This search looks among 12 crystals that contain calcium for one whose formation energy equals −2.396 eV/atom, within 0.100 eV/atom. Candidates are calculated one after the other with r2SCAN in the unnamed code.

For each candidate, the volume per atom is already known from previous calculations and is listed below.

<table>
<tr><th>candidate</th><th>structure</th><th>volume per atom (Å³)</th></tr>
<tr><td>SrCaTi2O6</td><td>Fm-3m</td><td>11.685</td></tr>
<tr><td>SrCaGe2O6</td><td>Pmma</td><td>10.698</td></tr>
<tr><td>SrCaTi2O6</td><td>P4mm</td><td>11.752</td></tr>
<tr><td>Ca3Mg3N4</td><td>C2</td><td>15.105</td></tr>
<tr><td>CaMgAlAgS4</td><td>I-4</td><td>23.795</td></tr>
<tr><td>Ba3SrCaO5</td><td>Cm</td><td>18.966</td></tr>
<tr><td>Ca2PN3</td><td>Cmce</td><td>12.526</td></tr>
<tr><td>Sr2CaRuO6</td><td>I4/m</td><td>13.544</td></tr>
<tr><td>CaCdSn2P4</td><td>I-4</td><td>27.251</td></tr>
<tr><td>CaCu2</td><td>I4/mmm</td><td>17.986</td></tr>
<tr><td>CaZr2PbO6</td><td>Cmmm</td><td>13.713</td></tr>
<tr><td>CaGaO</td><td>P4/nmm</td><td>16.469</td></tr>
</table>

The choice of candidates is guided by earlier results for crystals that contain calcium: there, a larger volume per atom mostly comes with a higher formation energy.

The first calculation is for CaCu2. Its formation energy comes out as 0.039 eV/atom. Since the value is too high, a candidate with a smaller volume per atom is chosen next. This is SrCaGe2O6, whose volume per atom is 10.698 Å³, and its result is −2.429 eV/atom. The search is complete after two runs, because this crystal matches the target within the tolerance.